### Search over shear strain ε_xy for a wanted energy above the undeformed crystal of ZrC (rock salt)

The shear strain ε_xy at which the energy above the undeformed crystal of ZrC (rock salt) reaches 2.9 meV/atom, within 0.5 meV/atom, was determined by calculations with PBE in the unnamed plane-wave code. The answer has to be looked for among +0.29, +0.57, +0.86, +1.14, +1.43, +1.71 and +2 %, since runs are possible at these settings only.

A first run was made at +0.86 % and gave 1.8 meV/atom.
Because the result so far was too low and the energy rises as the crystal is deformed further, +1.43 % was chosen next. It gave 5.1 meV/atom.
Between +0.86 % and +1.43 % the target is passed, so the next run was placed at +1.14 %, which gave 3.2 meV/atom.
With this result the target of 2.9 meV/atom is reached within the tolerance, and the search was ended after three runs.